Using the unnamed code with PBE, we search for the volume per atom at which the pressure of BiS (CsCl type) equals -1.0 GPa within 0.6 GPa. Calculations can only be run at the following settings: 22.479, 22.938, 23.397, 24.544, 25.232 and 32.07 Å³.

The first run, at 25.232 Å³, gives -5.5 GPa.

At this stage the value is too low. We know that a smaller volume means a higher pressure, so we move to 23.397 Å³ and obtain -1.4 GPa. The target of -1.0 GPa is met within the tolerance, and the search ends here.